## Finding the biaxial strain in the (11-20) plane that gives MnB2 (P6/mmm) the wanted volume per atom

This search looks for the biaxial strain in the (11-20) plane that brings the volume per atom of MnB2 (P6/mmm) to 7.267 Å³, within 0.020 Å³, using PBE in the unnamed plane-wave code. Runs are possible only at -3.6, -2.4, -1.2 and 0 %.

At 0 % the result is 7.535 Å³.

Current result too high, and stretching a crystal usually gives it more volume, so the search moves to −2.4 %. Result: 7.262 Å³.

The search ends with this run, as the result lies within the tolerance.

Between the runs, exactly 7.267 Å³ corresponds to about −2.36 %.